The question was which of 12 crystals that contain aluminium had a longitudinal speed of sound of 10.64 km/s, within 0.20 km/s. The longitudinal speed of sound was calculated for one candidate at a time with PET-MAD-S 1.6 in UPET 0.3.1. Below, each candidate is listed with its volume per atom, taken from earlier calculations.

| candidate | structure | volume per atom (Å³) |
|---|---|---|
| AlInSbP | Pm | 27.3 |
| Al5Sb3As2 | I-4m2 | 26.8 |
| AlP | wurtzite | 20.6 |
| YScAlInN4 | Pm | 11.7 |
| AlN | NiAs type | 8.4 |
| Al3GaSb3As | Cm | 27.7 |
| Al4CuMo | I4/mmm | 17.5 |
| Ti2NbAl9 | C2/m | 15.7 |
| Al2GaP3 | I-4m2 | 20.4 |
| AlN | wurtzite | 10.4 |
| AlGaBP3 | Imm2 | 17.2 |
| GaAlAs2 | P3m1 | 22.9 |

In earlier results for crystals that contain aluminium, those with a larger volume per atom tended to have a lower longitudinal speed of sound. Candidates were chosen with this in mind.

The calculation for Al2GaP3, the starting candidate, gave 6.99 km/s. The result was too low, so a crystal with a smaller volume per atom was taken next: AlN (NiAs type), whose volume per atom is 8.4 Å³. It gave 11.10 km/s. Taking a linear estimate through the two latest results, the target corresponded to a volume per atom of about 9.7 Å³. AlN (wurtzite) came nearest with 10.4 Å³ and gave 10.51 km/s. This crystal matched the target of 10.64 km/s, and the search was ended after three runs.